**Tuning the volume per atom of LiFeS2 (P-3m1) through the biaxial strain in the (001) plane**

The volume per atom of LiFeS2 (P-3m1) is to be brought to 14.266 Å³, within 0.040 Å³, by choice of the biaxial strain in the (001) plane. Runs at several settings are calculated with PBEsol in VASP. The runs are restricted to -1.5, 0, +1.5 and +3 %.

The search is started at 0 %, where 13.753 Å³ results. Because stretching a crystal usually gives it more volume, a value that is too low indicates on which side the next setting should lie. The setting +3 % was taken and yielded 14.262 Å³. Since the tolerance is satisfied, the search stops at this point, after two runs.